For Sr (fcc), which share of Sr replaced by La gives a density of 6.9 g/cm³, within 0.2 g/cm³? We answer this with calculations in Quantum ESPRESSO 7.5, using PBEsol. Calculations can be run only at the following settings: 0, 25, 50, 75 and 100 %.

The search starts at 0 %. The result there is 2.8 g/cm³. With the first run already at an end of the range and its value too low, there was just one direction left to go. Moving that way to 25 % gave 3.6 g/cm³. Moving in the same direction, since the last step did not go far enough, we try 50 % and obtain 4.6 g/cm³.

The last step helped but did not reach the target. The next run, further along at 75 %, gives 5.6 g/cm³. The last step went the right way but not far enough, so the next run is at 100 %, further on. It gives 6.8 g/cm³. The result falls within the tolerance, so no further runs are needed. In all, five runs were made.